We search 12 crystals of space group C222_1 for one with an effective hole mass of 1.4 mₑ, within 0.1 mₑ, computing candidates one by one with PBE in VASP.

Below, each candidate is listed with its band gap from earlier calculations.

```
candidate    band gap (eV)
Li2AlGaO4             3.84
AlGa2AsPN             0.70
AlGaBAs3              1.12
Zn5Te2SeS2            0.97
Ti3Pt3SiGe2           0.88
BaTiO3                2.17
SnSiO4                2.94
AlGa2As3              0.68
Al3As2P               1.49
AlGaBSb3              0.48
GaIn2P3               0.72
Li2GaInO4             2.30
```

Among crystals of space group C222_1, a larger band gap has mostly gone with a larger effective hole mass in earlier results, and the search uses this as a guide. Starting from SnSiO4, the calculated effective hole mass is 4.1 mₑ. Too high. Moving to a smaller band gap, we try AlGa2As3 (0.68 eV) and get 0.1 mₑ. A straight line through the last two results puts the target at a band gap of about 1.41 eV. Of the candidates left, Al3As2P comes nearest with 1.49 eV, and it gives 0.3 mₑ. Below target, so we choose a larger band gap. Li2GaInO4 (2.30 eV) gives 1.4 mₑ. With this result, the crystal that was looked for is found after four runs.